The aim is to find the biaxial strain in the (001) plane that brings the minimum direct gap of MgS (rock salt) to 3.29 eV within 0.02 eV, using BLYP+D3 calculations performed in SIESTA 5.4.2. The available runs are restricted to the settings -1.5, 0, +1.5 and +3 %.

The first run, at 0 %, gives 3.68 eV.

The result lies above the target. To establish the direction, a second calculation is carried out at +3 %, which yields 3.29 eV. This lies within the tolerance, and the search is complete after two runs.